## Crystals of space group R3m: search by longitudinal speed of sound

Which of the 12 crystals of space group R3m has a longitudinal speed of sound of 5.301 km/s, to within 0.200 km/s? Calculations with MACE-MPA-0 in MACE 0.3.16 answer this, taking one candidate at a time. Earlier calculations give the following values of mean nearest-neighbour distance for the candidates.

```
candidate   mean nearest-neighbour distance (Å)
LaScCO                                    2.417
GaBP2                                     2.077
Li4MgRh2Pb                                2.719
ScSbO3                                    2.045
Fe2Co2Pt                                  2.541
SiGe9                                     2.454
Ge4TeS3                                   2.495
Zr2Hf3CN4                                 2.270
CaZnPt3O8                                 2.073
Ga2In3AsP4                                2.504
Ge2Sn5Pb3                                 2.802
Al8As4P3N                                 2.270
```

In earlier results for crystals of space group R3m, the longitudinal speed of sound mostly falls as the mean nearest-neighbour distance rises: a larger mean nearest-neighbour distance goes with a lower longitudinal speed of sound. The candidates are chosen accordingly.

Starting with Li4MgRh2Pb, the calculated longitudinal speed of sound is 3.683 km/s. The value is below the target, which calls for a smaller mean nearest-neighbour distance. LaScCO, at 2.417 Å, gives 5.829 km/s. A straight line through the last two results puts the target at a mean nearest-neighbour distance of about 2.491 Å. Of the crystals left, Ge4TeS3 comes nearest, with 2.495 Å, and gives 2.545 km/s. A linear estimate gives about 2.430 Å for the mean nearest-neighbour distance required. Among the candidates not yet calculated, SiGe9 is closest at 2.454 Å. Its result is 5.190 km/s. This crystal is the one sought, and the search ends after four runs.